# Searching crystals that contain lead for a chosen effective hole mass

Among 13 crystals that contain lead, one with an effective hole mass of 0.973 mₑ, within 0.070 mₑ, is wanted. The calculations are done with r2SCAN in VASP 6.6.1, candidate by candidate. For each candidate we already have the minimum direct gap from previous calculations:

\begin{tabular}{lr}
\hline
candidate & minimum direct gap (eV) \\
\hline
MgCdGePbO6 (R3) & 1.1 \\
BeHg2PbTe4 (R3m) & 0.6 \\
CdPbTe2 (R3m) & 1.7 \\
Cd2Pb3Se5 (C2/m) & 1.5 \\
Si5Ge2PbC4 (R3) & 0.5 \\
ZnPbS2 (P-4m2) & 1.9 \\
Pb2SbCl (P3m1) & 0.9 \\
PbTeO3 (P2\_1/m) & 2.8 \\
Pb2CBr2O3 (P4/mbm) & 3.2 \\
HgPb3Te4 (R3m) & 0.8 \\
ZrSnPb2O6 (I4/m) & 2.9 \\
ZnSiPbSe4 (I-4) & 1.7 \\
Zr3SnPb2O9 (P4/mmm) & 2.5 \\
\hline
\end{tabular}

Among crystals that contain lead, earlier results suggest that the effective hole mass is mostly larger when the minimum direct gap is larger. The search makes use of this trend.

First, we calculate PbTeO3. The result is 1.938 mₑ. The value lies above the target. We therefore choose a crystal with a smaller minimum direct gap, namely MgCdGePbO6 (1.1 eV), which gives 1.879 mₑ. That is too high. Moving to a smaller minimum direct gap, we take Si5Ge2PbC4, whose minimum direct gap is 0.5 eV. Its result is 0.391 mₑ. From a linear estimate, a minimum direct gap of about 0.7 eV should hit the target. Of the remaining crystals, BeHg2PbTe4 is closest at 0.6 eV, and its result is 0.240 mₑ. For BeHg2PbTe4, the value moved away from the target, contrary to the rule of thumb. This shows that the minimum direct gap does not decide everything, and we continue. Since the result is below the target, we look for a larger minimum direct gap. Pb2SbCl, at 0.9 eV, gives 0.988 mₑ. The search ends here, as this crystal matches what we were looking for.